In this protocol the effective hole mass of 10 crystals of space group P3 is calculated one crystal after the other with r2SCAN in VASP 6.6.1 until one of them reaches 0.32 mₑ within 0.06 mₑ.

Values of the minimum direct gap from earlier calculations are available for all candidates and are listed below.

| candidate | minimum direct gap (eV) |
|---|---|
| Tl2SnBiAsS6 | 1.41 |
| AlGaIn4N6 | 0.80 |
| Si3CO8 | 6.43 |
| K2SnBiAsS6 | 1.82 |
| GaIn4BN6 | 0.61 |
| ScGaIn4N6 | 1.21 |
| Zn6Te4SeS | 1.26 |
| Si3GeO8 | 5.51 |
| Cd6Te4SeS | 0.86 |
| Mg6Te4SeS | 2.62 |

The choice of candidate follows a trend seen in earlier results for crystals of space group P3: where the minimum direct gap is larger, the effective hole mass is mostly larger as well.

The search starts with K2SnBiAsS6, whose effective hole mass is calculated to be 1.07 mₑ.

This is too high, so the next candidate should have a smaller minimum direct gap. We choose GaIn4BN6, whose minimum direct gap is 0.61 eV, and obtain 0.25 mₑ.

The straight line through the last two results hits the target near 0.71 eV in minimum direct gap. Of the crystals left, AlGaIn4N6 is nearest, with 0.80 eV. It comes out at 0.31 mₑ.

This crystal thus meets the target within the tolerance, which concludes the search after three runs.